Calculations with PBEsol, performed in VASP 6.6.1, are used to determine the pressure at which the lattice parameter a of Ta3NbSi4 (Pmmm) equals 3.542 Å to within 0.004 Å. Calculations are available only at the following settings: 0, 5, 10 and 20 GPa.

At 10 GPa, the initial calculation yields 3.498 Å. The result up to this point is too low. Given that pressure usually shortens the lattice parameters, the setting 5 GPa is examined next. It gives 3.520 Å.

A straight line through the last two results reaches the target at about 0.0 GPa. The nearest available setting, 0 GPa, gives 3.544 Å. The result lies within the tolerance, so the search is concluded.